The question is which pressure brings the volume per atom of NbWMoSi6 (Imm2) to 13.779 Å³, within 0.020 Å³. Calculations with r2SCAN in VASP 6.6.1 answer it. The set of possible settings is limited to 0, 2, 4 and 8 GPa.

At 4 GPa, the first result is 13.533 Å³.

The value so far is too low. It is known that pressure lowers the volume per atom. This points to 0 GPa. The run there gave 13.785 Å³. This is within the tolerance. The search ends.